For 8 point defects in crystals that contain cobalt, the aim was to find one with a change in volume per atom of 1.068 %, within 0.090 %. The change in volume per atom was obtained one candidate at a time, with SevenNet-l3i5+D3(BJ) in SevenNet 0.13.0. The distance to the site's neighbours of each candidate is known from earlier calculations and is listed below.

| candidate | crystal structure | defect | mean distance to neighbours (Å) |
|---|---|---|---|
| Sr2LiCoN2 | P4_2/mnm | Ca-doped, cell of 24 atoms | 2.2308 |
| Co4Si3Ge | R3 | Al-doped, cell of 32 atoms | 2.6008 |
| ZrCoBi | half-Heusler | Pb-doped, cell of 24 atoms | 2.6879 |
| LiCoO2 | R-3m | Cr-doped, +2% biaxial strain in the (0001) plane, cell of 52 atoms | 2.0084 |
| La2MgCoO6 | R-3 | Rh-doped, cell of 40 atoms | 2.0019 |
| CoSi | P2_13 | 3.12% Al | 2.5581 |
| GaCo3SnS2 | R-3m | Zn-doped, cell of 28 atoms | 2.6660 |
| NbCoSn | I-4m2 | Ni-doped, −1.5% biaxial strain in the (001) plane, cell of 24 atoms | 2.5637 |

The candidates were chosen with the help of earlier results for point defects in crystals that contain cobalt, in which a larger distance to the site's neighbours mostly goes together with a smaller change in volume per atom. The first candidate taken was Zn-doped GaCo3SnS2, and its change in volume per atom came out as 0.072 %. Too low, so the search moved to a smaller distance to the site's neighbours, choosing CoSi with 3.12% Al at 2.5581 Å. It gave 1.030 %. This crystal is therefore the one that was looked for, and the search was ended there.